## Locating the biaxial strain in the (100) plane at which W2Mo2Te5Se2S (Cm) reaches a target effective hole mass

Calculations with rVV10 in the unnamed plane-wave code determine at which biaxial strain in the (100) plane the effective hole mass of W2Mo2Te5Se2S (Cm) comes to 1.77 mₑ within 0.03 mₑ. The available settings are limited to -1.2, 0, +1.2 and +2.4 %.

We start at 0 % and obtain 1.38 mₑ. Since one run alone does not reveal the direction and the value is too low, we try +1.2 % next and obtain 1.20 mₑ. The change goes the wrong way, so the next run uses -1.2 %, on the other side, and gives 1.76 mₑ. The search therefore ends after three runs, since the result falls within the tolerance.